**On the biaxial strain in the (0001) plane required for a given density of AlGaSbP (P3m1)**

Calculations with PBEsol, performed in VASP, are used to determine the biaxial strain in the (0001) plane at which AlGaSbP (P3m1) attains a density of 4.15 g/cm³, to within 0.01 g/cm³. The set of settings at which calculations were possible is limited to 0, +1, +2 and +3 %.

A first run is made at 0 %, giving 4.22 g/cm³.

The search has so far produced a value that is too high. As stretching a crystal usually lowers its density, the next run is made at +2 %, which returns 4.09 g/cm³.

On a linear estimate from the last two points, the target should be reached at roughly +1.1 %. At +1 %, the nearest setting available, the calculation gives 4.16 g/cm³.

This lies within the tolerance around the target of 4.15 g/cm³, and the search ends after three runs.